The question to be answered is which of 14 crystals of four elements has a minimum direct gap of 0.672 eV, within 0.090 eV. The minimum direct gap is calculated for one candidate at a time with PBEsol in the unnamed plane-wave code. Earlier calculations provide the formation energy for every candidate, as given in the following table.

```
candidate           formation energy (eV/atom)
Y2AlGaN4 (R3m)                          -1.107
Ba2TaBiO6 (C2/m)                        -2.619
Be7HgTe2Se6 (Amm2)                      -0.578
AgBiPCl (Pmn2_1)                        -0.224
Na2Al2SeS3 (C2)                         -1.167
MgCdSeS (Pmm2)                          -0.955
Zn2BeSe2S (P3m1)                        -0.710
Ba2HfPbO6 (P4/mmm)                      -2.587
Be2CdHgS4 (P3m1)                        -0.617
KNa2AgO2 (I4mm)                         -0.998
Cd2HgSeS2 (Imm2)                        -0.478
Cd3TeSeS (Imm2)                         -0.508
Ba2TiSnO6 (Amm2)                        -2.765
AlGa4As4P (Cm)                          -0.354
```

Earlier results for crystals of four elements show a tendency for a higher formation energy to go with a smaller minimum direct gap, and this tendency guides the search.

The search is begun with Zn2BeSe2S, for which 1.885 eV is obtained. A value above the target calls for a crystal with a higher formation energy. The choice falls on AgBiPCl (-0.224 eV/atom), which yields 0.720 eV. The crystal sought has thus been found, after two runs.